Here I try to find, out of 11 films that contain lead, one whose ionisation energy is 5.74 eV within 0.05 eV. Each candidate is calculated separately with PBE in VASP.

From earlier calculations, I already have the band gap for every candidate:

```
candidate          crystal structure                    film  band gap (eV)
Na6HgPb2O6(110)                    –  7 Å, Pb at the surface            1.4
CdPbSeS(10-10)                P6_3mc                   7.1 Å            1.6
PbS(001)                   rock salt                   9.0 Å            1.0
SnPb2S3(110)                  I4/mmm                  11.9 Å            1.2
SnPb2Te2Se(10-10)              P-3m1                  15.7 Å            0.5
HfAl2PbO6(11-20)               P-3m1                   5.2 Å            2.0
Ca2PbO4(010)                    Pbam                  19.8 Å            1.5
SrPbF4(11-20)                   R-3m                   4.2 Å            5.2
Pb3TeSeS(11-20)                 P3m1                   6.6 Å            0.7
SnPb4Se3S2(11-20)               R-3m                   8.6 Å            1.0
Pb6SeS5(100)                    C2/m                  19.2 Å            0.3
```

My choice was guided by earlier results for films that contain lead. In these, a larger band gap mostly comes with a higher ionisation energy. My first calculation is for Na6HgPb2O6(110) and gives 4.35 eV. That is too low, so I take a crystal with a larger band gap next: SrPbF4(11-20), with 5.2 eV. It gives 6.73 eV. Since the value is above the target, I choose HfAl2PbO6(11-20), whose band gap is smaller at 2.0 eV. Its result is 4.76 eV. I am ending the search without a match. From the results so far and the rule that guided the search, the crystal I want should have a band gap between 2.0 eV and 5.2 eV, but none of the untried candidates falls in that range. The closest result was that of HfAl2PbO6(11-20), at 4.76 eV.